# Picking one of the crystals of the Cu3Au type that contain scandium by its formation energy

Task: which of 12 crystals of the Cu3Au type that contain scandium has a formation energy of 0.2569 eV/atom, within 0.0400 eV/atom? We calculate the formation energy with PBEsol in VASP 6.6.1, one candidate at a time. The mean atomic mass of each candidate is already known. It is listed below.

```
candidate,mean atomic mass (u)
Sc3Zn,50.06
ScNi3,55.26
ScPt3,157.55
LiSc3,35.45
Mg3Sc,29.47
ScPd3,91.05
Li3Sc,16.44
Sc3In,62.42
ScAl3,31.48
ScIr3,155.40
ScGa3,63.53
ScIn3,97.35
```

Earlier results for crystals of the Cu3Au type that contain scandium show a pattern. Those with a higher mean atomic mass mostly have a lower formation energy. This guides our choice. The first candidate is ScIr3. The calculation gives -0.5931 eV/atom. Too low. We move to a lower mean atomic mass and choose Sc3Zn, whose mean atomic mass is 50.06 u. The result is -0.1094 eV/atom. This is too low. So we pick a crystal with a lower mean atomic mass: Li3Sc, with 16.44 u. It gives 0.2705 eV/atom. So this crystal is the one we wanted. We stop.